We want to find the pressure that brings the isotopically pure lattice thermal conductivity at 300 K of ScAuSn (half-Heusler) to 13.4 W/(m K), give or take 0.2 W/(m K), using PET-OMAD-S in UPET 0.3.1. Runs can be done at 0, 1.5, 3 and 6 GPa, but not at any setting in between or beyond.

Our starting point is 0 GPa, which gives 9.4 W/(m K). The first run used the setting at one end of the range, and its value came out too low. That leaves only settings on one side, so the next run uses 3 GPa. It gives 11.3 W/(m K). A linear estimate from the last two runs points to about 6.3 GPa. We use 6 GPa, the nearest setting we can run, and obtain 13.4 W/(m K). That meets the target of 13.4 W/(m K). The search is complete after three runs.

For reference, here are all the runs in the order they were carried out.

| pressure (GPa) | lattice thermal conductivity at 300 K, single isotopes (W/(m K)) |
|---|---|
| 0 | 9.4 |
| 3 | 11.3 |
| 6 | 13.4 |